# Results of the Debye temperature search over crystals of space group P-6m2

The question was which of 14 crystals of space group P-6m2 has a Debye temperature of 461.6 K, within 20.0 K. I calculated the Debye temperature one candidate at a time with PET-OMat-S in UPET. From calculations done before, the mean nearest-neighbour distance of each candidate is as follows:

| candidate | mean nearest-neighbour distance (Å) |
|---|---|
| AlMoC2 | 2.02 |
| Ag3Rh | 2.84 |
| LaZnAg | 2.93 |
| Ti4SiGe | 2.60 |
| TaNi6W | 2.53 |
| CoCuRu2 | 2.55 |
| V3Mn3Sn2 | 2.53 |
| Nb5C2N3 | 2.25 |
| TaNb4C5 | 2.28 |
| LiLa2ZnIn2 | 3.02 |
| Co9Mo | 2.47 |
| ScV2IN2 | 2.17 |
| DyFePt4 | 2.72 |
| In2AgAuPd2 | 2.76 |

Earlier results for crystals of space group P-6m2 show that those with a larger mean nearest-neighbour distance mostly have a lower Debye temperature, so I used that to guide the choice. I started with LaZnAg, which gave 177.3 K. With the result too low, Co9Mo came next because of its smaller mean nearest-neighbour distance (2.47 Å). It gave 440.5 K. Too low, so I picked TaNb4C5, whose mean nearest-neighbour distance of 2.28 Å is smaller. Its result was 463.9 K. That matches the target of 461.6 K, so the search among the crystals ended here after three runs.